Screening crystals of space group I-4 that contain sulfur for a chosen value of effective hole mass

The task is to find which of 9 crystals of space group I-4 that contain sulfur has an effective hole mass of 0.43 mₑ, within 0.06 mₑ. The effective hole mass is calculated for one candidate at a time, with GLLB-SC in GPAW 26.7.0. The geometries were taken from an earlier relaxation with PBEsol, a method different from the one used here.

For reference, the table lists the minimum direct gap of each candidate, taken from earlier calculations.

```
candidate  minimum direct gap (eV)
CdHgSnS4                     2.087
HfTiS4                       3.366
TiSnS4                       2.313
CdGePbS4                     3.671
ZrTiS4                       3.218
SiPbS4                       1.970
MgCu2SnS4                    1.507
HfSnS4                       3.114
SiSnS4                       3.900
```

Since earlier results for crystals of space group I-4 that contain sulfur show that a larger minimum direct gap mostly comes with a larger effective hole mass, we choose the next candidate with this in mind.

Beginning with HfTiS4, we find an effective hole mass of 2.07 mₑ.

The result is too high, so we pick MgCu2SnS4, which has a smaller minimum direct gap of 1.507 eV. Its calculation gives 0.45 mₑ.

We have therefore found the crystal in question and can stop here.